For PtGe (Pnma), the share of Pt replaced by Pd is sought at which the lattice parameter c comes to 6.1198 Å within 0.0070 Å. The runs use PBEsol in SIESTA. Calculations are available only at the following settings: 0, 25, 50, 75 and 100 %.

Starting at 50 %, the value comes out as 6.1634 Å.

This is too high, and one run does not show which way to go. A second run at 25 % gives 6.1386 Å.

By a linear estimate, the target lies at about 6 %. The next run uses the nearest available setting, 0 %, and gives 6.1149 Å.

The value falls inside the tolerance around the target, 6.1198 Å, and the search ends.